For YB2 (P6/mmm), the share of Y replaced by Zr giving a mean nearest-neighbour distance of 2.079 Å within 0.005 Å is located by calculations with PBEsol in VASP 6.6.1. Calculations are available only at the following settings: 0, 25, 50, 75 and 100 %.

The search starts at 25 %, with a result of 2.114 Å. Too high so far. The direction cannot be inferred from a single run, so the next run is at 0 %, with a result of 2.156 Å. The linear estimate from the last two runs is about 46 %. The run is made at 50 %, the nearest available setting, and gives 2.080 Å. This meets the target within the tolerance. In total, three runs were needed.